The aim is a mean nearest-neighbour distance of 2.115 Å for BaTiO3 (P4mm), within 0.002 Å, by changing the strain along [110] under uniaxial stress. Each setting was calculated with vdW-DF-C09, using SIESTA 5.4.2. Keep in mind that we can only run the calculations at -2.4, -1.2, 0, +1.2 and +2.4 %, so the answer has to be one of those settings.

The first run, at -1.2 %, gives 2.094 Å. The current result is too low, and stretching a crystal usually moves its atoms apart. Putting those two together, the next setting to try was 0 %. It gave 2.102 Å. From the last two runs, a linear estimate gives about +2.0 %. Taking the nearest available setting, +2.4 %, the result is 2.116 Å. Since this is within the tolerance, the search is finished, with three runs in total.